For a set of 11 crystals of space group R-3m, the task is to find one with a band gap of 2.9 eV, within 0.2 eV. Candidates are calculated one by one with DSH in VASP. The crystal structures had been relaxed with r2SCAN before these calculations.

The mean atomic mass is already known for each candidate and is listed in the table below.

\begin{tabular}{lr}
\hline
candidate & mean atomic mass (u) \\
\hline
AlAgSe2 & 73.2 \\
AlCuS2 & 38.7 \\
ZnSnN2 & 53.0 \\
BaCN2 & 44.3 \\
LiAlO2 & 16.5 \\
MgCN2 & 16.1 \\
AlAgS2 & 49.7 \\
ZnSiN2 & 30.4 \\
ZnGeN2 & 41.5 \\
ZnCN2 & 26.4 \\
AlCuO2 & 30.6 \\
\hline
\end{tabular}

The choice was guided by earlier results for crystals of space group R-3m, among which those with a higher mean atomic mass mostly have a smaller band gap. For the first candidate, LiAlO2, the result is 10.5 eV. Since the value is too high, the next candidate is AlAgSe2, with a higher mean atomic mass of 73.2 u. Its result is 2.0 eV. The value lies below the target. The next candidate, ZnSnN2, has a lower mean atomic mass of 53.0 u and gives 1.7 eV. The result for ZnSnN2 moved away from the target, against the rule of thumb, so the mean atomic mass is not all that counts. The search continues. Since the value is too low, the next candidate is BaCN2, with a lower mean atomic mass of 44.3 u. Its result is 5.4 eV. A straight line through the last two results puts the target at a mean atomic mass of about 50.2 u. Of the remaining candidates, AlAgS2 comes nearest (49.7 u), and it gives 3.0 eV. This crystal is therefore the one the search was looking for.